Here I look among 10 crystals that contain zinc for one with a Young's modulus of 35 GPa within 3 GPa, calculating each candidate in turn with MACE-MPA-0 in MACE. Here is the volume per atom of each candidate as known from earlier calculations.

```
candidate          volume per atom (Å³)
Hf4ZnAl6Ag (C2/m)                17.428
Zn12Te10SeS (P1)                 28.395
Ac2ZnSn (Heusler)                32.566
Zn2SeO (P-4m2)                   17.104
MnZn2CdO4 (Pm)                   13.907
MgZn2CdSe4 (Cm)                  26.182
Zn4Hg4Se3S5 (Cm)                 24.775
Eu2ZnAl3 (R-3m)                  21.688
ZnGeO3 (C2/m)                    11.027
MgTi4ZnS8 (F-43m)                19.127
```

Among crystals that contain zinc, a larger volume per atom has mostly gone with a lower Young's modulus in earlier results, and this guides my choice.

I start with Zn4Hg4Se3S5, whose Young's modulus comes out as 52 GPa. The result is above the target. Next I try MgZn2CdSe4, whose volume per atom is larger (26.182 Å³), and obtain 50 GPa. The value is too high, so the next candidate is Zn12Te10SeS, with a larger volume per atom of 28.395 Å³. It yields 55 GPa. With Zn12Te10SeS I went further from the target, contrary to the rule of thumb. The volume per atom alone does not decide the matter, and I go on. To bring the value down I need a larger volume per atom, so I calculate Ac2ZnSn (32.566 Å³) and find 33 GPa. That matches the target of 35 GPa within the tolerance, so I stop here.